Finding the strain along [111] under uniaxial stress that gives TaCo3 (Cu3Au type) a wanted transverse strain

Using rMS-RPBEl in VASP 6.6.1, the transverse strain of TaCo3 (Cu3Au type) is calculated at several values of the strain along [111] under uniaxial stress until it comes to 0.6 %, within 0.1 %. The available settings are -3, -1.5, +1.5 and +3 %. Runs at other values are not possible.

We start at −1.5 % and obtain 0.3 %. Current value: too low. Because a crystal that is stretched in one direction usually shrinks across it, the search moves toward −3 %. Result: 0.7 %. With this, the target 0.6 % is met within the tolerance. The search is complete. Exactly 0.6 % would correspond to about −2.62 %, interpolated between the runs.